To find where the work function of ZrHf3CN (Amm2) equals 3.74 eV within 0.01 eV, we vary the thickness of a film with (010) faces and calculate each setting with PBEsol in VASP 6.6.1. We compute this quantity only at 3.8, 7.5, 11.3 and 15.1 Å.

Starting at 15.1 Å, we obtain a value of 3.45 eV. Because the first run sits at an extreme setting and its value falls short of the target, every remaining candidate lies on one side. The next run uses 7.5 Å and yields 3.48 eV.

The last step goes the right way but not far enough, so we continue to 3.8 Å, which gives 3.74 eV. The result meets the tolerance, and no further runs are needed.

For reference, the table below gives each run in chronological order.

| thickness (Å) | work function (eV) |
|---|---|
| 15.1 | 3.45 |
| 7.5 | 3.48 |
| 3.8 | 3.74 |